For Eu2TeS (P4/mmm), we search for the strain along [001] under uniaxial stress that brings the density to 6.50 g/cm³, within 0.01 g/cm³. Each run uses PBE in VASP. The available runs use -2, -1, 0, +1 and +2 %, and nothing lies in between.

Starting at 0 %, we find 6.39 g/cm³.

So far the value is too low. We know that stretching a crystal usually lowers its density. This points to −1 % as the next setting, and it yields 6.45 g/cm³.

Drawing a straight line through the last two results, we expect the target at about −1.8 %. The closest setting we can use is −2 %, which yields 6.50 g/cm³.

With this value inside the tolerance, no further run is needed.